### Picking one of the crystals that contain cadmium to match a band gap

The aim is to find, among 9 crystals that contain cadmium, one with a band gap of 3.92 eV (tolerance 0.10 eV). Each candidate is calculated in turn with HISS in the unnamed code. Structures were not relaxed at this level but taken from an HSE06 relaxation.

The mean atomic mass of each candidate is already known:

```
candidate   structure  mean atomic mass (u)
Cd3Hg2SeS4      I-4m2                  94.6
Mg2Cd3Te5       I-4m2                 102.4
CdSe           P6_222                  95.7
Cd2SiSnP4         I-4                  61.9
La2MnCdO6         R-3                  54.1
CdSiN2         Pna2_1                  42.1
Mg2CdSeS2      Cmc2_1                  50.7
Mg2CdHgTe4       P3m1                 109.0
CdHg2Se2S      Cmc2_1                 117.3
```

Earlier results for crystals that contain cadmium show that those with a higher mean atomic mass mostly have a smaller band gap. That guides the choice here. I started with Mg2CdHgTe4. Result: 1.62 eV. The result is too low. La2MnCdO6, whose mean atomic mass is 54.1 u and so lower, gives 3.98 eV. This crystal meets the target within the tolerance. Total: two runs.